I ask at which pressure the lattice parameter a of Hf2SiGeO8 (I-4) reaches 4.7203 Å, within 0.0030 Å, and answer it with PBEsol calculations in VASP 6.6.1. Calculations can be done at 0, 3, 6 and 12 GPa and at no other settings.

I start at 0 GPa and obtain 4.7791 Å. I next try 3 GPa, because the current value is too high and pressure usually shortens the lattice parameters. The run gives 4.7631 Å.

On a straight line through the last two runs the target lies at about 11.0 GPa, so I go to 12 GPa, the nearest setting on offer. It gives 4.7190 Å. With this value inside the tolerance, the search is complete after three runs.